The goal is a density of 3.54 g/cm³ for Si5GeN8 (Pm), with a tolerance of 0.01 g/cm³. We vary the biaxial strain in the (001) plane and calculate each case with PBEsol in VASP 6.6.1. Not every setting can be computed. The runs are limited to -1.6, -0.8, 0, +0.8 and +1.6 %.

We start at -0.8 %. The result is 3.62 g/cm³.

Here the result is too high. Since stretching a crystal usually lowers its density, we can tell where to look rather than guess. The next run uses +0.8 %, and it yields 3.54 g/cm³. This is within the tolerance of the target, so the search ends after two runs.